**Finding the biaxial strain in the (010) plane at which MgSiN2 (Pna2_1) reaches a chosen mean nearest-neighbour distance**

Calculations with LDA in CP2K 2026.2 are used to find out which biaxial strain in the (010) plane brings the mean nearest-neighbour distance of MgSiN2 (Pna2_1) to 1.8251 Å, to within 0.0007 Å. It should be kept in mind that runs are possible only at 0, +1, +2 and +3 %.

A first run is made at 0 %, and it gives 1.8153 Å.

At this stage the value is too low. Since stretching a crystal usually moves its atoms apart, the search moved to +2 %, and the calculation there gave 1.8250 Å. This meets the target of 1.8251 Å within the tolerance, and the search ends.